## Tuning the density of GeSnTe2 (Pmn2_1) by biaxial strain in the (010) plane

At which biaxial strain in the (010) plane does the density of GeSnTe2 (Pmn2_1) reach 5.548 g/cm³, within 0.010 g/cm³? Calculations with optB88-vdW in CP2K 2026.2 answer this. Calculations can be done at -0.8, 0, +0.8 and +1.6 % and at no other setting.

The search begins at 0 %, with a result of 5.680 g/cm³.

It is known that stretching a crystal usually lowers its density. With the current value too high, the search continues at +0.8 %, which yields 5.611 g/cm³.

A straight line through the two latest results crosses the target near +1.53 %. The closest available setting is +1.6 %, and it yields 5.543 g/cm³.

This agrees with 5.548 g/cm³ to within the tolerance, and the search is complete.